The goal is a crystal with an effective hole mass of 0.48 mₑ, within 0.07 mₑ, from a pool of 12 crystals that contain aluminium. Calculations with PBE, run in CP2K, check the candidates one by one. All geometries had first been relaxed with PBEsol, a different method from the one used here.

From earlier calculations, the band gap of each candidate is already known:

| candidate | structure | band gap (eV) |
|---|---|---|
| BaHfAl2O6 | P4/mmm | 2.122 |
| Al4InSb2As3 | R3m | 0.458 |
| LaYAl2O6 | Fm-3m | 3.066 |
| BaTiAl2O6 | P2_1/m | 1.654 |
| La3YAl4O12 | Im-3m | 3.218 |
| Al7GaN8 | P3m1 | 3.513 |
| Al7InN8 | P3m1 | 1.490 |
| Al2Ga5InAs8 | Pm | 0.488 |
| AlHO2 | Pnma | 6.001 |
| Sc4Al3N7 | Immm | 0.481 |
| ScAlGaInS6 | R3 | 1.244 |
| YSc4AlInN7 | Cm | 0.681 |

Earlier results for crystals that contain aluminium show that those with a larger band gap mostly have a larger effective hole mass. This guides the choice of the next candidate.

The search starts with Al2Ga5InAs8, whose effective hole mass turns out to be 0.12 mₑ. The result lies below the target. We move to a crystal with a larger band gap, Al7InN8 (1.490 eV), and get 0.80 mₑ. A straight line through the last two results puts the target at a band gap of about 1.018 eV. Of the crystals left, ScAlGaInS6 comes nearest, at 1.244 eV, and gives 0.92 mₑ. Here the rule of thumb fails: ScAlGaInS6 takes the result away from the target. Clearly the band gap is not the whole story, and the search goes on. Since the result is too high, the search turns to YSc4AlInN7, whose band gap is smaller at 0.681 eV. Its result is 0.46 mₑ. This crystal meets the target, and the search stops here.